Aim: find which of 8 crystals of space group P-4m2 that contain tellurium reaches a formation energy of −0.5600 eV/atom, give or take 0.0100 eV/atom. Method HSE06, program VASP 6.6.1, one crystal at a time. The mean atomic mass of each candidate, known before the search:

| candidate | mean atomic mass (u) |
|---|---|
| AlAgTe2 | 97.5 |
| HgPbTe2 | 165.7 |
| Al3CuAs2Te2 | 68.7 |
| In3AuP2Te2 | 107.3 |
| LiIn3P2Te2 | 83.6 |
| Be4Te3Se | 62.2 |
| Zn2TeSe | 84.3 |
| In3CuP2Te2 | 90.6 |

My choice follows earlier results for crystals of space group P-4m2 that contain tellurium, in which a higher mean atomic mass mostly came with a higher formation energy.

1. I begin with In3CuP2Te2 and get −0.3659 eV/atom.
2. Too high. I switch to a lower mean atomic mass, choosing Be4Te3Se at 62.2 u: −0.5788 eV/atom.
3. Taking the last two results as a straight line, the target lies at a mean atomic mass near 64.7 u, so I calculate Al3CuAs2Te2 (68.7 u) next: −0.5599 eV/atom.

It matches −0.5600 eV/atom within the tolerance, so this is the crystal I wanted.